Among 11 crystals of space group F-43m that contain sulfur, a crystal with a transverse speed of sound within 0.04 km/s of 2.88 km/s is sought. Each candidate is calculated in turn with PET-OMat-S, using UPET.

Earlier calculations give the mean nearest-neighbour distance for every candidate, as shown in the following table.

```
candidate,mean nearest-neighbour distance (Å)
Ta4FeS8,2.383
ReTeS,2.509
CaZnCr4S8,2.415
Cu6BiPS8,2.259
FeMo4S8,2.330
Ni4GeS8,2.287
GaCo4AuS8,2.275
MoTeS,2.531
Nb4FeS8,2.384
NiCuRh4S8,2.282
GaFe4S8,2.238
```

For crystals of space group F-43m that contain sulfur, earlier results indicate that the transverse speed of sound is mostly lower where the mean nearest-neighbour distance is larger. The choice of candidates follows this. The search begins with MoTeS. Its transverse speed of sound is 1.77 km/s. This lies below the target. With its smaller mean nearest-neighbour distance of 2.259 Å, Cu6BiPS8 is calculated next and gives 1.97 km/s. This is too low, so a crystal with a smaller mean nearest-neighbour distance is next: GaFe4S8, with a mean nearest-neighbour distance of 2.238 Å. It gives 2.87 km/s. With a result inside the tolerance, this is the crystal sought, found after three runs.